We look for the strain along [001] under uniaxial stress that brings the density of SnO2 (rutile) to 7.07 g/cm³, allowing a deviation of 0.01 g/cm³. Each run uses rigid-ion Morse in LAMMPS 22 Jul 2025. The available settings are -3, -1.5, 0, +1.5 and +3 %, and no other values can be run.

We start at +3 %. The result is 6.87 g/cm³. It is known that stretching a crystal usually lowers its density. Since the value so far is too low, this points the search toward +1.5 %, and that setting gives 6.92 g/cm³.

The linear estimate from the last two runs is about -3.0 %. The closest setting we can use is -3 %, and there the result is 7.07 g/cm³. The search is therefore complete after three runs, with the result within the tolerance.